This search looks for a band gap of 4.13 eV, within 0.10 eV, among 10 crystals that contain sulfur. Each candidate is calculated in turn, using HSE06 in VASP. Before these calculations, all structures had been relaxed with PBEsol.

Candidates and their known mean atomic mass:

```
candidate,mean atomic mass (u)
Li4Sn2SO5 (Cm),31.44
Y3AlCdS7 (P6_3),52.54
ZnAg2SnS4 (Ama2),66.01
Cd4Se3S (P-43m),89.83
SnS2 (Fd-3m),60.94
Mg3ZnS4 (P-43m),33.32
BiSbS3 (Cc),85.38
Hg4SnTeS4 (R3m),117.69
ZnSiCS (R3m),34.38
Sn6TeSe3S4 (P1),86.07
```

The search relies on a rule for crystals that contain sulfur. From earlier results, those with a higher mean atomic mass mostly show a smaller band gap.

1. The first candidate is Y3AlCdS7. Its band gap comes out as 3.21 eV.
2. This falls short. The next candidate, Mg3ZnS4, has a lower mean atomic mass of 33.32 u. Its result is 4.15 eV.

This crystal is the match. The search took two runs.